I need the biaxial strain in the (10-10) plane at which Zn2GeSnO6 (R3) has a minimum direct gap of 1.37 eV, with a tolerance of 0.01 eV. To find it I ran PBE calculations in CP2K 2026.2 at several settings. Before these calculations, all structures had been relaxed with PBEsol. Only the following settings can be run: -0.75, 0, +0.75 and +1.5 %.

My first setting was −0.75 %, which gives 1.43 eV.
The first run was at the end of the setting range, and its value was too high. With only one direction left, I moved to +0.75 %, which gave 1.27 eV.
From the last two runs, a linear estimate points to about −0.19 %, so I chose 0 % as the nearest available setting. It gives 1.37 eV.
The result is within tolerance of the target, so no further runs are needed. Total: three runs.